The mean nearest-neighbour distance of W3MoSi8 (C2/m) is calculated at several values of pressure with PBE in SIESTA 5.4.2, until it reaches 2.6115 Å to within 0.0010 Å. Calculations are available only at 0, 2.5, 5 and 10 GPa.

At 0 GPa, the first calculation gives 2.6193 Å.

At this stage the result is too high. It is known that pressure usually brings the atoms closer together, so the search moved to 5 GPa, which gave 2.6047 Å.

On a linear estimate from the two latest runs, the target lies near 2.7 GPa. The nearest setting is 2.5 GPa, giving 2.6118 Å.

The result is within the tolerance, and no further runs are needed.

The table below gives every run, in chronological order.

```
pressure (GPa)  mean nearest-neighbour distance (Å)
0                                            2.6193
5                                            2.6047
2.5                                          2.6118
```